Calculations with PBE in ABINIT 10.8.3 were run to find the pressure that brought the minimum direct gap of Cd4Te2SeS (Pm) to 0.413 eV within 0.004 eV. The calculations could be set up at 0, 0.5, 1, 1.5 and 2 GPa and at no other settings.

A first calculation at 1.5 GPa returned 0.391 eV. This was too low. With only one run, the direction was not yet known, so a second run was made at 1 GPa. It gave 0.369 eV. A straight line through the last two runs reached the target at about 2.00 GPa. The nearest available setting was 2 GPa, which gave 0.412 eV. That value lay within the tolerance, and the search was closed.